Screening crystals of space group Cm for a target minimum optical phonon frequency

Among 16 crystals of space group Cm, the aim is to find a crystal with a minimum optical phonon frequency of 64.9 cm⁻¹, within 7.0 cm⁻¹. Each candidate is calculated in turn, using PET-OMat-S in UPET. The following table gives the bulk modulus of the candidates, taken from calculations made earlier.

| candidate | bulk modulus (GPa) |
|---|---|
| Nb2W2As3P5 | 139 |
| NbPdW2Si5 | 184 |
| ScGa5N6 | 159 |
| Zn5HgTe5S | 43 |
| Al2Ga6PN7 | 149 |
| Zn2Hg3Se2S3 | 52 |
| Sc3CoBC3 | 164 |
| GeSn2C | 66 |
| AlGa5Sb4As2 | 48 |
| Mn2BiSbO6 | 76 |
| Al5In2Sb5P2 | 50 |
| Ni3Sn2Sb2 | 98 |
| CrAlB3 | 212 |
| Ge7C | 68 |
| Ta3Si3C5 | 220 |
| Al5Ni2Cu2Ir | 140 |

The choice is guided by earlier results for crystals of space group Cm, where the minimum optical phonon frequency is mostly higher when the bulk modulus is higher.

The first candidate is AlGa5Sb4As2, whose minimum optical phonon frequency comes out as 42.8 cm⁻¹.

The result falls short of the target, so the search moves to Ge7C, whose bulk modulus of 68 GPa is higher. It gives 61.6 cm⁻¹.

The result matches the target of 64.9 cm⁻¹ within the tolerance, so the search stops with this crystal.